For ZrVS4 (P-6m2), what biaxial strain in the (0001) plane gives a maximum atomic spin moment of 1.012 μB within 0.004 μB? Calculations with r2SCAN, done in the unnamed plane-wave code, will tell us. Before these calculations, the structures had been relaxed with another method, PBE+D3(BJ). Only a fixed set of settings is available for the runs, namely -1, -0.5, 0, +0.5 and +1 %.

We begin at 0 % and obtain 1.042 μB. The value is too high so far. Since one result says nothing about the direction, we try a second setting, −0.5 %, and obtain 1.020 μB. The last step went the right way, but not far enough, so we go further, to −1 %. This gives 0.998 μB. No available setting gives a result within the tolerance. The neighbouring settings −1 % and −0.5 % bracket the target of 1.012 μB, yet both miss it. Of the two, −0.5 % comes closest, at 1.020 μB. Interpolating linearly between them, we would expect the target near −0.68 %.

All runs mentioned so far appear below, listed in the order they were made.

```
strain (%)  max. spin moment of an atom (μB)
0                                      1.042
−0.5                                   1.020
−1                                     0.998
```